Calculations with CHGNet 0.3.0 in the chgnet package determine at which shear strain between [110] and [001] the maximum zone-centre phonon frequency without LO shift of FeNi (P4/mmm) reaches 180.5 cm⁻¹ within 2.0 cm⁻¹. The accessible settings are limited to 0, +1.8, +3.6 and +5.4 %.

Starting at 0 %, the result is 155.2 cm⁻¹.

The value from the first run, made at an extreme setting, is below the target. The search therefore moves to the settings on one side, starting with +1.8 %, which gives 163.7 cm⁻¹.

From a straight line through the last two results, the target lies at about +5.4 %. We run at +5.4 %, the nearest setting available, and obtain 185.7 cm⁻¹.

With the target between the values at +1.8 % and +5.4 %, the next run is at the intermediate setting +3.6 %. It gives 173.2 cm⁻¹.

The search ends without a match: +3.6 % and +5.4 % are adjacent settings whose results bracket 180.5 cm⁻¹, but both lie outside the tolerance. +5.4 % comes closest, at 185.7 cm⁻¹, and a straight line between the two results meets the target near +4.7 %.